At which pressure does the volume per atom of In2B3N5 (Fmm2) equal 11.263 Å³, within 0.020 Å³? Calculations with rev-vdW-DF2 in VASP settle it. The search is limited to 0, 0.5, 1 and 1.5 GPa. Runs cannot be made at any other setting.

A first calculation at 0 GPa gives 11.534 Å³. The value so far is too high. It is known that pressure lowers the volume per atom. The next setting is therefore 1 GPa. It gives 11.277 Å³. This lies within the tolerance. The search took two runs.